Picking a crystal by its mean nearest-neighbour distance from crystals that contain indium

Here we have 10 crystals that contain indium, and we look for one with a mean nearest-neighbour distance of 2.243 Å, within 0.020 Å. The mean nearest-neighbour distance is calculated for one candidate at a time with MACE-MPA-0 in MACE 0.3.16. The table below lists the mean atomic mass of each candidate, which we already know.

| candidate | structure | mean atomic mass (u) |
|---|---|---|
| GaIn2SbAs2 | P3m1 | 95 |
| Ga2In2SbP3 | Cmm2 | 73 |
| Ba2In2O5 | Pmm2 | 65 |
| Sr2InAgO4 | P4/mmm | 58 |
| GaInAg2Se4 | Ama2 | 90 |
| In2GeTe2S2 | Imm2 | 89 |
| AlGaInSb3 | P3m1 | 96 |
| In2TeC | R3m | 92 |
| GaInN2 | I-42d | 53 |
| In4Sb3N | P-4m2 | 105 |

Earlier results tell us something useful about crystals that contain indium: when the mean atomic mass is higher, the mean nearest-neighbour distance is mostly larger as well. This guides which candidate we pick.

1. Our first candidate, In4Sb3N, gives 2.631 Å.
2. To bring the value down, we go to a crystal with a lower mean atomic mass: Ga2In2SbP3, at 73 u. This gives 2.501 Å.
3. Since the result is too high, the next candidate should have a lower mean atomic mass. We take GaInN2 (53 u) and get 2.027 Å.
4. A straight line through the last two results puts the target at a mean atomic mass of about 62 u. Of the crystals left, Ba2In2O5 comes nearest, with 65 u, and it gives 2.234 Å.

So this is the crystal we were looking for, and the search stops here after four runs.